Solution: a crystal among crystals of space group P4/mmm with a set effective electron mass

Problem: find a crystal among 12 crystals of space group P4/mmm with an effective electron mass of 0.201 mₑ, within 0.010 mₑ. Method: calculate the effective electron mass with PBEsol in GPAW, candidate by candidate.

The table below lists the band gap of every candidate, taken from earlier calculations.

| candidate | band gap (eV) |
|---|---|
| NaAgCl2 | 1.13 |
| CsPbBr2Cl | 1.40 |
| NaLiH2 | 3.50 |
| RbLaSn2O6 | 1.34 |
| KAgCl2 | 1.23 |
| BaHfAl2O6 | 2.01 |
| BaSrZr2O6 | 3.19 |
| RbAgCl2 | 1.31 |
| YMgNO | 0.98 |
| CdPbF4 | 2.85 |
| LaYAl2O6 | 3.09 |
| Mg2ZrHfO6 | 0.80 |

In crystals of space group P4/mmm, as earlier results show, the effective electron mass is mostly larger where the band gap is larger. This points to which candidate to take.

The first candidate is NaLiH2, with an effective electron mass of 0.444 mₑ.

This is too high, so the next candidate should have a smaller band gap: RbLaSn2O6, with 1.34 eV. It gives 0.201 mₑ.

RbLaSn2O6 meets the target with 0.201 mₑ, after two runs.